# Biaxial strain in the (0001) plane needed for a given minimum direct gap in GaSe (R3m)

Which biaxial strain in the (0001) plane gives GaSe (R3m) a minimum direct gap of 1.803 eV, to within 0.050 eV? r2SCAN+D3(BJ) runs in GPAW 26.7.0 settle this. Only the settings -1.2, 0, +1.2 and +2.4 % are available for runs.

A first run at 0 % yields 1.450 eV. The result falls short of the target. A second run, at +2.4 %, shows the direction and gives 0.853 eV. The last two runs give a linear estimate of about −1.4 %. At −1.2 %, the nearest available setting, the result is 1.770 eV. This lies within the tolerance of the target, so no further run is needed. Total: three runs.